### The density of crystals of space group P-62m that contain nitrogen and a search for a set value

Goal: a density of 13.4 g/cm³, within 0.3 g/cm³, among 10 crystals of space group P-62m that contain nitrogen. Candidates are calculated singly with PBEsol in VASP. The mean atomic mass of each candidate is already known and is listed below.

<table>
<tr><th>candidate</th><th>mean atomic mass (u)</th></tr>
<tr><td>Nb2RuN3</td><td>54.8</td></tr>
<tr><td>NbN</td><td>53.5</td></tr>
<tr><td>Ta2CrN3</td><td>76.0</td></tr>
<tr><td>MoN</td><td>55.0</td></tr>
<tr><td>Ta2WN3</td><td>98.0</td></tr>
<tr><td>CrWN2</td><td>66.0</td></tr>
<tr><td>VN</td><td>32.5</td></tr>
<tr><td>RuN</td><td>57.5</td></tr>
<tr><td>TaN</td><td>97.5</td></tr>
<tr><td>Y3Te3N</td><td>94.8</td></tr>
</table>

Among crystals of space group P-62m that contain nitrogen, a higher mean atomic mass mostly goes with a higher density, as earlier results show. The search uses this to pick candidates.

1. The calculation for Ta2WN3, the first candidate, gives 14.7 g/cm³.
2. Too high, so we move to a lower mean atomic mass. For Y3Te3N, with 94.8 u, the result is 5.8 g/cm³.
3. The result is too low. With a higher mean atomic mass of 97.5 u, TaN is next and gives 14.4 g/cm³.

The search ends without a match. From the results so far and the rule that guided the search, the wanted crystal should have a mean atomic mass between 94.8 u and 97.5 u. None of the untried candidates falls in that range. The closest result is that of TaN, with 14.4 g/cm³.